A search among crystals that contain zinc for a given minimum direct gap

The question is which of the 12 crystals that contain zinc reaches a minimum direct gap of 0.8 eV within 0.1 eV. Each candidate gets its own calculation with PBEsol in the unnamed code.

Earlier calculations give the formation energy for each candidate. They are listed below.

| candidate | formation energy (eV/atom) |
|---|---|
| BaSrZn2S2O2 (Amm2) | −1.8532 |
| ZnIn2F4 (I4/mmm) | −1.8465 |
| ZnCu2SiSeS3 (Cm) | −0.5390 |
| Zn5TeSe2S2 (Imm2) | −0.6501 |
| MgZn2Te3 (P3m1) | −0.5243 |
| MgZn3O4 (Cm) | −1.7687 |
| ZnHgPbTe3 (Imm2) | −0.1680 |
| HfZnCu2Se4 (I-4) | −0.5719 |
| ZnBeTe2 (I-42d) | −0.3710 |
| Zn2GeO3 (Imm2) | −1.1801 |
| MgZn2N2 (P-3m1) | −0.2610 |
| HfZnN2 (P3m1) | −1.0596 |

Earlier results for crystals that contain zinc show that a higher formation energy mostly goes with a smaller minimum direct gap. This guides the choice among the candidates.

The search starts with BaSrZn2S2O2, whose minimum direct gap is 2.4 eV.

That is too high. The next candidate has a higher formation energy. It is MgZn2Te3, at −0.5243 eV/atom, and it gives 1.3 eV.

The result lies above the target. Next is ZnHgPbTe3, with a higher formation energy of −0.1680 eV/atom. It gives 0.8 eV.

This crystal matches the target. The search ends after three runs.